We ask which of 11 crystals of three elements has a Debye temperature of 460 K, within 10 K. The Debye temperature is calculated with PET-MAD-S 1.6 in UPET 0.3.1, one candidate at a time.

Each candidate's mean nearest-neighbour distance is known from earlier calculations. These values are shown below.

```
candidate,mean nearest-neighbour distance (Å)
PbTiO3 (cubic perovskite),2.1300
Ba3Al2In2 (Immm),3.1088
InB2Sb3 (Imm2),2.3784
BaCaSi4 (C222_1),2.6563
Cs2SiS4 (C2/m),2.5025
Y2AlN3 (Immm),2.2253
Ga2In3N5 (Imm2),2.0156
Cd6Te5Se (P-3m1),3.0014
BaNbO3 (cubic perovskite),2.2210
TaVN (P3m1),2.0696
Nb6CN5 (P2/m),2.1767
```

For crystals of three elements, earlier results indicate that the Debye temperature is mostly lower where the mean nearest-neighbour distance is larger. This relation helps in choosing which candidate to try.

Starting with TaVN, we obtain a Debye temperature of 407 K. This is too low, so a crystal with a smaller mean nearest-neighbour distance is chosen next: Ga2In3N5, with a mean nearest-neighbour distance of 2.0156 Å. It gives 456 K. At 456 K, Ga2In3N5 satisfies the target, so the search stops here.